The task is to find, among 11 crystals of two elements, a crystal whose density is 7.686 g/cm³ to within 0.300 g/cm³. I run WC calculations in Quantum ESPRESSO for one candidate after another. The table below gives the mean atomic mass of each candidate, which is known in advance.

| candidate | structure | mean atomic mass (u) |
|---|---|---|
| KBi2 | cubic Laves | 152.4 |
| HfO2 | P4_2/mnm | 70.2 |
| NaN3 | R-3m | 16.3 |
| Li2Te | antifluorite | 47.2 |
| MgSe | zinc blende | 51.6 |
| TaIr3 | Cu3Au type | 189.4 |
| FeN | rock salt | 34.9 |
| InO | I4/mmm | 65.4 |
| ScAl | Fd-3m | 36.0 |
| LiCl | rock salt | 21.2 |
| Ti3Au | Cu3Au type | 85.1 |

Within crystals of two elements, the earlier data show that a higher mean atomic mass usually means a higher density. This guides which crystal I look at next.

I begin the search with HfO2 and obtain a density of 9.311 g/cm³. Too high, so the next candidate should have a lower mean atomic mass. I pick Li2Te, with 47.2 u, which gives 3.480 g/cm³. If I draw a straight line through the last two results, the target falls at a mean atomic mass of about 63.8 u. The closest remaining candidate is InO, at 65.4 u, and it yields 6.017 g/cm³. If the results so far and the search rule are right, the wanted crystal has a mean atomic mass between 65.4 u and 70.2 u. I find no untried candidate in that range, so I end the search here. The closest I got was HfO2, at 9.311 g/cm³, against a target of 7.686 g/cm³.